The aim is to find the biaxial strain in the (100) plane that brings the volume per atom of V2FeRu (P4/mmm) to 12.703 Å³, to within 0.008 Å³. Calculations use CHGNet 0.3.0 in the chgnet package. Any run has to use one of -1.6, -0.8, 0, +0.8 and +1.6 %.

At 0 %, the first result is 12.763 Å³.

So far the result is too high. Given that stretching a crystal usually gives it more volume, −1.6 % is the natural next step, and it gives 12.706 Å³. Since this falls within the tolerance, no further run is needed.